The task is to determine at which biaxial strain in the (0001) plane the effective hole mass of WMoSe4 (P-6m2) comes to 0.93 mₑ within 0.01 mₑ. Each run is an r2SCAN+D3(BJ) calculation in VASP. Runs are available only at -1, 0, +1 and +2 %, and no intermediate settings may be used.

Our first run is made at 0 %, and it gives 0.87 mₑ. This is too low, and a single run does not tell us which way to go, so we make a second run at +1 %. It gives 0.81 mₑ. A straight line through the last two runs reaches the target at about -1.0 %. The nearest available setting is -1 %, and it gives 0.93 mₑ. This falls within the tolerance, and with it the search ends after three runs in all.

For reference, every run from this exercise is collected in the following table in the order it was carried out.

```
strain (%),hole mass (mₑ)
0,0.87
1,0.81
-1,0.93
```